We had 12 crystals that contain indium and wanted one with an effective electron mass of 0.22 mₑ, give or take 0.01 mₑ. Each candidate took its own PBE calculation in SIESTA, one after the other. Before any of this, the crystal structures had been relaxed with PBEsol. From earlier calculations we already had the minimum direct gap of each candidate, listed below.

| candidate | structure | minimum direct gap (eV) |
|---|---|---|
| Y3Sc3InN7 | R3m | 0.9 |
| NaInTe2 | I4/mcm | 0.7 |
| Sc2AlInO6 | Cm | 3.0 |
| InAg6AuS4 | R-3 | 0.8 |
| MgIn2S4 | spinel | 1.8 |
| Sc2Al2InN5 | C2/m | 2.0 |
| Sc2Al2InN5 | R-3m | 1.7 |
| Y2GaInN4 | R3m | 1.2 |
| AlIn3O6 | Pm | 0.8 |
| GaIn2BN4 | Pm | 0.8 |
| ScInO3 | R32 | 3.1 |
| Y2In3N5 | R-3m | 1.4 |

Earlier results for crystals that contain indium showed that those with a larger minimum direct gap mostly had a larger effective electron mass. We used that to guide the choice.

Our first calculation was for InAg6AuS4 and gave an effective electron mass of 0.36 mₑ.

That was too high, so the next crystal had a smaller minimum direct gap. It was NaInTe2, with 0.7 eV, and it gave 0.22 mₑ.

That matched the target of 0.22 mₑ, and the search ended after two runs.